# Finding the thickness of a film with (10-10) faces that gives TaNbC2 (P-3m1) the wanted mean nearest-neighbour distance

The task is to find out at which thickness of a film with (10-10) faces the mean nearest-neighbour distance of TaNbC2 (P-3m1) equals 2.2075 Å, within 0.0020 Å, using calculations with PBEsol in the unnamed plane-wave code. The available settings are 8.1, 10.8, 13.5 and 16.2 Å, and runs can only be done at these values.

At 10.8 Å, the first calculation gives 2.1920 Å.

The result is too low, but a single run does not show which way to move. A second run at 8.1 Å gives 2.1822 Å.

The last change went in the wrong direction. On the other side, at 16.2 Å, the result is 2.2132 Å.

The target lies between the results at 10.8 Å and 16.2 Å, so the next run is at 13.5 Å, which lies between them. It gives 2.2080 Å.

This falls within the tolerance, so the search is finished.